The search looked for a substitution energy of 0.85 eV, within 0.10 eV, among 14 thallium-doped crystals. Each candidate was calculated in turn in the unnamed plane-wave code at the PBEsol level. Earlier calculations had given the change in volume per atom for each candidate, listed in the table below.

```
candidate	crystal structure	defect	change in volume (%)
In3AgP2Se2	P-4m2	Tl-doped, cell of 32 atoms	0.43
InAg2BSe4	I-4	Tl-doped, cell of 32 atoms	0.64
ZnCdSi2As4	I-4	Tl-doped, cell of 40 atoms	1.27
AlAgO2	P6_3/mmc	Tl-doped, cell of 32 atoms	5.53
Zn3AlInO6	R3m	Tl-doped, cell of 44 atoms	2.48
Y2CdS4	spinel	Tl-doped, cell of 28 atoms	1.48
BaIn2O4	P2_1/m	Tl-doped, cell of 28 atoms	1.06
WSi2	P6_222	Tl-doped, cell of 27 atoms	3.12
ZrTiPb2O6	Pmm2	Tl-doped, cell of 40 atoms	-0.17
In4CuAg3Te8	P-4	Tl-doped, cell of 32 atoms	0.47
CdP2	Pna2_1	Tl-doped, cell of 24 atoms	1.99
MgZnCd2TeS3	Pm	Tl-doped, cell of 32 atoms	1.59
In2SnBi2	C2/m	Tl-doped, cell of 30 atoms	0.34
InBiO3	R3c	Tl-doped, cell of 40 atoms	0.96
```

The choice of candidates followed earlier results for thallium-doped crystals, in which a larger change in volume per atom mostly came with a higher substitution energy.

First, Tl-doped Zn3AlInO6 was taken, giving a substitution energy of 2.58 eV.

Too high. The search moved to a smaller change in volume per atom and chose Tl-doped ZnCdSi2As4, at 1.27 %, which gave 1.36 eV.

Drawing a straight line through the previous two results pointed to a change in volume per atom of about 0.76 %. Among those left, Tl-doped InAg2BSe4 (0.64 %) was closest. Its result was 0.87 eV.

The crystal therefore met the requirement, and the search stopped here.